## Locating a given surface energy among films that contain niobium

To identify which of 15 films that contain niobium had a surface energy of 0.767 J/m² within 0.100 J/m², the candidates were calculated individually with r2SCAN in VASP 6.6.1.

Earlier calculations had already provided the mean nearest-neighbour distance for each candidate, as shown below.

```json
[
  {"candidate": "Ta2NbSi6(001)", "crystal structure": "C222", "film": "13.1 Å", "mean nearest-neighbour distance (Å)": 2.580},
  {"candidate": "HfNb2MoC4(010)", "crystal structure": "C2/m", "film": "7.9 Å", "mean nearest-neighbour distance (Å)": 2.115},
  {"candidate": "TiNbSi3Ge(100)", "crystal structure": "C2", "film": "8.4 Å", "mean nearest-neighbour distance (Å)": 2.543},
  {"candidate": "NbVO4(100)", "crystal structure": "P-42_1m", "film": "9.4 Å", "mean nearest-neighbour distance (Å)": 1.902},
  {"candidate": "Ta2NbCN2(010)", "crystal structure": "Amm2", "film": "18.3 Å", "mean nearest-neighbour distance (Å)": 2.073},
  {"candidate": "NbFeSb(110)", "crystal structure": "half-Heusler", "film": "4.2 Å", "mean nearest-neighbour distance (Å)": 2.327},
  {"candidate": "LiNbO3(11-20)", "crystal structure": "R3c", "film": "10.3 Å", "mean nearest-neighbour distance (Å)": 1.876},
  {"candidate": "TaNb3As2P2(010)", "crystal structure": "Cm", "film": "8.4 Å", "mean nearest-neighbour distance (Å)": 2.485},
  {"candidate": "NbAl3(100)", "crystal structure": "I4/mmm", "film": "7.6 Å", "mean nearest-neighbour distance (Å)": 2.686},
  {"candidate": "NbMo3(0001)", "crystal structure": "R-3m", "film": "5.5 Å", "mean nearest-neighbour distance (Å)": 2.547},
  {"candidate": "NbAlRu2(110)", "crystal structure": "P4/mmm", "film": "8.7 Å", "mean nearest-neighbour distance (Å)": 2.592},
  {"candidate": "NbCrO4(100)", "crystal structure": "I-4m2", "film": "3.9 Å", "mean nearest-neighbour distance (Å)": 1.883},
  {"candidate": "Nb3MoCN2(100)", "crystal structure": "I4mm", "film": "6.5 Å", "mean nearest-neighbour distance (Å)": 2.094},
  {"candidate": "Hf4NbC3N2(010)", "crystal structure": "Imm2", "film": "4.5 Å", "mean nearest-neighbour distance (Å)": 2.180},
  {"candidate": "NbVO5(010)", "crystal structure": "Cm", "film": "9.3 Å", "mean nearest-neighbour distance (Å)": 1.742}
]
```

Earlier work on films that contain niobium had shown a general tendency for a larger mean nearest-neighbour distance to accompany a higher surface energy, and the search followed this tendency.

The search began with NbAlRu2(110), which gave a surface energy of 2.417 J/m². The value lay above the target, so the search moved to a smaller mean nearest-neighbour distance. For NbVO4(100), with 1.902 Å, the calculation gave 1.122 J/m². As the value exceeded the target, the next candidate was NbVO5(010), whose mean nearest-neighbour distance was smaller at 1.742 Å. The result was 0.714 J/m². This crystal satisfied the requirement of 0.767 J/m², and the search closed after three runs.